Problem: find a crystal among 12 films that contain palladium with a work function of 4.84 eV, within 0.06 eV. Method: calculate the work function with LDA in GPAW, candidate by candidate.

We begin from earlier calculations, which give the following mean nearest-neighbour distance for the candidates.

```
candidate        crystal structure                    film  mean nearest-neighbour distance (Å)
LaGa3Pd(100)                 I-4m2                   8.5 Å                                2.592
MnPdGe(10-10)                P-62m                  10.0 Å                                2.504
PdPtSe2S2(001)              P2_1/c                  11.3 Å                                2.266
ZnPd(11-20)                   R-3m                   5.7 Å                                2.493
PdSe2(100)                    Pa-3                   6.2 Å                                2.452
NiPd(0001)                       –  8 Å, Pd at the surface                                2.410
CoPd(10-10)                  P-3m1                   9.1 Å                                2.436
Li2AgPd(110)               Heusler                   8.4 Å                                2.561
Rb2PdTe2(100)                 Immm                   8.0 Å                                2.873
Al4Cu2AgPd(110)                  –  8 Å, Pd at the surface                                2.518
NiPdSiGe(010)               Pmn2_1                  11.1 Å                                2.336
NiPdSi2(010)                Pmn2_1                  16.0 Å                                2.312
```

Among films that contain palladium, a larger mean nearest-neighbour distance mostly goes with a smaller work function, according to earlier results. We use this to choose the next candidate. The first candidate is CoPd(10-10), with a work function of 5.35 eV. Since the value is too high, we choose Li2AgPd(110), whose mean nearest-neighbour distance is larger, at 2.561 Å. Its result is 3.88 eV. A linear estimate based on the last two results points to a mean nearest-neighbour distance of about 2.479 Å. We take ZnPd(11-20), whose mean nearest-neighbour distance of 2.493 Å is closest among those left, and get 4.94 eV. A straight line through the last two results puts the target at a mean nearest-neighbour distance of about 2.499 Å. Among the remaining candidates, MnPdGe(10-10) comes nearest, with 2.504 Å, and gives 4.83 eV. No further crystals need to be checked, since this one is within the tolerance of the target.